Task: among 11 films that contain strontium, find one with a surface energy of 1.332 J/m² (tolerance 0.040 J/m²). Method: LDA, in Quantum ESPRESSO 7.5, one candidate per run.

The mean nearest-neighbour distance of each candidate is known from earlier calculations:

```
candidate       crystal structure    film  mean nearest-neighbour distance (Å)
SrPtAs(11-20)            P6_3/mmc   8.4 Å                                2.616
Sr2CaF6(11-20)              P-3m1   3.9 Å                                2.263
SrS(001)                rock salt  14.8 Å                                2.924
SrAlAg2Sb(100)               I4mm   4.4 Å                                2.707
BaSrCuO3(010)                Imm2   4.0 Å                                2.064
Sr3Ca2O5(010)                C2/m   5.2 Å                                2.308
Sr2MgWO6(100)                I4/m   8.2 Å                                1.970
SrMgScCd(110)                P4mm   7.8 Å                                3.007
Sr2CuO4(001)               I4/mmm  18.1 Å                                2.053
Sr2HfTiO6(100)               I4/m  11.1 Å                                2.026
SrTiO3(100)                I4/mcm  10.9 Å                                1.970
```

Trend for films that contain strontium from earlier results: larger mean nearest-neighbour distance, mostly lower surface energy. The candidates are chosen accordingly.

The first candidate is Sr2CuO4(001). Its surface energy: 0.716 J/m². The result falls short of the target. Next: Sr2MgWO6(100), whose mean nearest-neighbour distance is smaller (1.970 Å). Result: 1.609 J/m². Too high, so a crystal with a larger mean nearest-neighbour distance is next: Sr2HfTiO6(100), with mean nearest-neighbour distance 2.026 Å. It gives 1.371 J/m². This crystal is the one sought, and the search ends.